# Finding the biaxial strain in the (001) plane at which NbSiAs (P4/nmm) reaches a target strain normal to the plane

We determine at what biaxial strain in the (001) plane the strain normal to the plane of NbSiAs (P4/nmm) comes to -1.01 % within a tolerance of 0.10 %. The calculations are carried out with PBEsol in the unnamed code. Only the settings -2, -1, +1 and +2 % are admissible in the runs, which means that the search proceeds over these values alone.

A first calculation at -2 % gives a value of 1.06 %.

As the current result is too high and a crystal that is stretched in a plane usually gets thinner across it, the search continues on the side this indicates, with -1 %. That run gives 0.52 %.

From a straight line through the last two points, the target should lie at about +1.8 %. The closest setting that can be used is +2 %, which yields -1.05 %.

Since this falls inside the tolerance, the search ends, after three runs in total.